## Crystals that contain gallium screened for a target formation energy

Which of 11 crystals that contain gallium has a formation energy of -0.483 eV/atom, within 0.030 eV/atom? The formation energy is calculated for one candidate at a time, with PBEsol in VASP.

Earlier calculations give the volume per atom for each candidate, as shown below.

```
candidate           volume per atom (Å³)
Al3Ga2InN6 (P3m1)                  11.56
Al2Ga3N5 (I-4m2)                   11.00
Ga2BiAs (P-4m2)                    26.95
Al3GaIn4As4P4 (P1)                 24.00
GaAgTeO (R3m)                      18.74
Ga6PN5 (P31m)                      12.57
YSc6GaN8 (C2)                      11.43
AlGaRu2 (P4/mmm)                   13.27
Al3GaPN3 (Cm)                      12.68
Ga4Ni3 (C2/m)                      14.04
ScGa2InN4 (P1)                     13.03
```

Among crystals that contain gallium, a larger volume per atom has mostly been found together with a higher formation energy in earlier results. The search makes use of this.

We begin with Al3GaPN3, which gives -0.886 eV/atom.

The value is below the target, which points to a larger volume per atom. Accordingly, GaAgTeO (volume per atom 18.74 Å³) is calculated and gives -0.394 eV/atom.

Since the value lies above the target, Ga4Ni3 follows, with its smaller volume per atom of 14.04 Å³. It yields -0.314 eV/atom.

Against expectation, the result for Ga4Ni3 is further from the target than before. Other factors besides the volume per atom must play a role. We continue. Since the value lies above the target, ScGa2InN4 follows, with its smaller volume per atom of 13.03 Å³. It yields -0.700 eV/atom.

The last two results indicate, by a linear estimate, a volume per atom of roughly 13.60 Å³. Among those left, AlGaRu2 with 13.27 Å³ is nearest, and its result is -0.470 eV/atom.

With this value the target of -0.483 eV/atom is met within the tolerance, and this crystal is taken as the one sought.